Which of the crystals of three elements has the wanted density

Goal: a density of 7.2 g/cm³, within 0.3 g/cm³. Candidates: 10 crystals of three elements. Method: PET-OMat-S in UPET, one candidate per run.

The mean atomic mass of each candidate is already known:

| candidate | structure | mean atomic mass (u) |
|---|---|---|
| Zn2TeSe | P-6m2 | 84.33 |
| InBAs2 | R3m | 68.87 |
| ZnCd4Te5 | Imm2 | 115.30 |
| Si5Ge10Sn | Imm2 | 61.59 |
| FePtGe2 | P2_1 | 99.05 |
| CrW3O12 | Cm | 49.72 |
| MgZnSn | half-Heusler | 69.46 |
| TiMoH | Amm2 | 48.27 |
| Ta2SiGe | Pmmm | 115.65 |
| Na3Li2Cl5 | C2/m | 26.01 |

The rule for crystals of three elements is simple. A higher mean atomic mass mostly comes with a higher density. So mean atomic mass guides the search.

The first candidate is Na3Li2Cl5. Its density comes out as 2.1 g/cm³. Too low. Next is Zn2TeSe, whose mean atomic mass is higher (84.33 u). The result is 6.4 g/cm³. A straight line through the last two results puts the target at a mean atomic mass of about 95.18 u. Of those left, FePtGe2 comes nearest, with 99.05 u. It gives 11.1 g/cm³. Result: no crystal found. The runs so far and the search rule place the mean atomic mass between 84.33 u and 99.05 u. No untried candidate lies in that range. The closest value came from Zn2TeSe, with 6.4 g/cm³.